The question is which of 11 crystals of space group I-4 has a band gap of 5.5 eV, within 0.2 eV. I calculate the band gap with HSE06@PBE in GPAW 26.7.0, one candidate at a time. These values use structures that I first relax with PBEsol.

For each candidate, the mean atomic mass is already known. The table gives it.

\begin{tabular}{lr}
\hline
candidate & mean atomic mass (u) \\
\hline
BaW2PbO8 & 70.0 \\
GaInCdTe4 & 115.3 \\
YTaSiGeO8 & 41.5 \\
NaLaAu4O8 & 77.0 \\
ZnHgSiS4 & 60.3 \\
ZrHfSi2O8 & 37.8 \\
Al4AsP3O16 & 22.2 \\
NaLiAsPN4 & 24.0 \\
KLi3H8N4 & 7.8 \\
SrZrHfPbO6 & 66.1 \\
LiIn2AgTe4 & 106.9 \\
\hline
\end{tabular}

Among crystals of space group I-4, a higher mean atomic mass mostly goes with a smaller band gap, according to earlier results. That guides which candidate I try.

First comes Al4AsP3O16. Its band gap is 7.0 eV.

The value is too high. Next is YTaSiGeO8, with a higher mean atomic mass of 41.5 u, and it gives 5.4 eV.

That does it: YTaSiGeO8 gives 5.4 eV, within range of 5.5 eV.